**Finding the pressure that sets the lattice parameter a of Sn3Bi2 (Pn-3m)**

The task is to find the pressure at which Sn3Bi2 (Pn-3m) has a lattice parameter a of 7.2669 Å, within 0.0060 Å. Each trial is a PET-MAD-S 1.6 calculation in UPET. The settings at which a run can be made are 0, 0.5, 1 and 2 GPa, and none besides.

We begin at 1 GPa and obtain 7.2002 Å.

Our value is too low at this stage. Since pressure usually shortens the lattice parameters, the next setting to try is 0 GPa, and it gives 7.2679 Å. That result is close enough to the target of 7.2669 Å, and the search ends after two runs.